# Adjustment of biaxial strain in the (0001) plane to reach a set volume per atom for ZnS (P6_3mc)

Calculations with PET-OMat-S+D3(BJ) in UPET 0.3.1 were used to find at which biaxial strain in the (0001) plane the volume per atom of ZnS (P6_3mc) came to 19.89 Å³, within 0.04 Å³. At no setting other than -1.6, -0.8, 0, +0.8 and +1.6 % was a run possible.

Starting at 0 %, the calculation returned 19.47 Å³. The result up to this point was too low. Because stretching a crystal usually gives it more volume, the setting was changed to +0.8 %. This gave 19.68 Å³.

The straight line through the two most recent results crossed the target near +1.60 %. At +1.6 %, the nearest available setting, the result was 19.91 Å³. This was within the tolerance, and the search ended.